The question is which of 10 crystals that contain aluminium has an effective hole mass of 0.289 mₑ, to within 0.070 mₑ. Candidates are calculated one after the other with PBE in the unnamed code. Earlier calculations give the band gap of each candidate. The values are listed below.

| candidate | structure | band gap (eV) |
|---|---|---|
| Sc2Al3BN6 | P3m1 | 2.49 |
| Al2In4As5P | P1 | 0.35 |
| Sc4AlGaN6 | C2/m | 0.64 |
| GaAlP2 | Cm | 1.59 |
| LaAl2BiO6 | P-3m1 | 2.26 |
| Al6Sb3AsP2 | Cm | 0.38 |
| TaAlPb2O6 | Amm2 | 1.70 |
| YAlP2 | P3m1 | 1.34 |
| AlGa5P6 | R3 | 1.40 |
| Sc2Al3BN6 | Cm | 2.55 |

For crystals that contain aluminium, those with a larger band gap have mostly shown a larger effective hole mass in earlier results. The choice of the next candidate follows this pattern.

The search starts with TaAlPb2O6, which gives 0.506 mₑ. Too high a value calls for a smaller band gap. The candidate GaAlP2, with 1.59 eV, is calculated next and gives 0.334 mₑ. This crystal is therefore the one sought, and the search ends.